This entry records a search for the biaxial strain in the (0001) plane at which MgCdSn2O6 (R3) has a volume per atom of 13.039 Å³, to within 0.020 Å³. All runs use PBE in VASP. Only the settings 0, +1, +2 and +3 % were available for the calculations.

The initial run at 0 % returned 12.582 Å³. It is known that stretching a crystal usually gives it more volume. As the present value is too low, the search moved to +2 %, which gave 12.883 Å³. A linear estimate from the last two results places the target near +3.0 %. The run at +3 %, the closest setting available, gave 13.037 Å³. The target is thus met within the tolerance, and the search concludes.